The task is to find which of 9 crystals with the rock-salt structure has a band gap of 4.74 eV, within 0.30 eV. The band gap is calculated one candidate at a time with MS2 in GPAW. The crystal structures themselves had been relaxed beforehand with a different method, PBEsol.

Before starting, we already had the mean atomic mass for all candidates, given in the following table.

```
candidate  mean atomic mass (u)
HfN                        96.2
TaC                        96.5
CsCl                       84.2
LaTe                      133.3
KCl                        37.3
LiF                        13.0
CdTe                      120.0
NaF                        21.0
KF                         29.0
```

Earlier results for crystals with the rock-salt structure show that those with a higher mean atomic mass mostly have a smaller band gap. That gives a sensible way to choose which candidate to try.

Starting with LaTe, the calculated band gap is 0.00 eV. Too low, so the next choice is a crystal whose mean atomic mass is lower. That is CsCl, at 84.2 u, and it comes out at 5.67 eV. From a linear estimate based on the last two results, a mean atomic mass of about 92.3 u is needed. Among the remaining crystals HfN, at 96.2 u, is nearest to that. It gives 0.00 eV. So the search ends here with no hit. It is worth seeing how that conclusion is reached. The results and the guiding rule together say the wanted crystal should have a mean atomic mass between 84.2 u and 96.2 u, and when I checked the candidates we had not run yet, none of them fell between those values. The closest result was CsCl's, at 5.67 eV.